Which of 14 crystals that contain titanium has a formation energy of -1.2196 eV/atom, within 0.1000 eV/atom? To answer this, the formation energy is calculated with PBEsol in VASP 6.6.1 for one candidate after another. Below is a table of the candidates and their known mean atomic mass.

| candidate | structure | mean atomic mass (u) |
|---|---|---|
| SrTiNi2P2 | R3m | 52 |
| Ti3Pb | P6_3/mmc | 88 |
| TiSi | Cmmm | 38 |
| Ti2TeS3 | R-3m | 53 |
| Zr3Ti3C2N4 | Pmm2 | 41 |
| HfTiPb2O6 | P2_1/c | 74 |
| Ti3SiO8 | C2/m | 25 |
| Ti4TeS7 | R3m | 45 |
| Na2TiCrO6 | P4/mmm | 24 |
| Ti2CuRu | P4mm | 65 |
| TiGe | R-3m | 60 |
| TiMoSi2Ge2 | F222 | 58 |
| Ti7CoCu8 | Pmm2 | 56 |
| HfTi2WO8 | C222 | 49 |

The selection is guided by a trend seen in earlier results for crystals that contain titanium: a higher mean atomic mass mostly comes with a higher formation energy. A first calculation for TiMoSi2Ge2 gives a formation energy of -0.4577 eV/atom. The result is above the target. We therefore move to a crystal with a lower mean atomic mass, namely Ti4TeS7 (45 u), which gives -1.2531 eV/atom. This crystal meets the requirement, and the search ends here.